InAlSb2 (R3m) and the shear strain between [1-100] and [0001] needed for a target band gap

To find where the band gap of InAlSb2 (R3m) comes to 0.647 eV, within 0.010 eV, we vary the shear strain between [1-100] and [0001] and calculate each setting with HSE06@PBE in GPAW. The structures come from an earlier relaxation with PBE. We can compute the crystal only at 0, +2.25, +4.5 and +6.75 %.

At +2.25 %, the calculation returns 0.747 eV. That is too high, and one run does not show which way to go, so we try +4.5 %. It gives 0.653 eV. This result lies close enough to the target of 0.647 eV, and the search ends after two runs.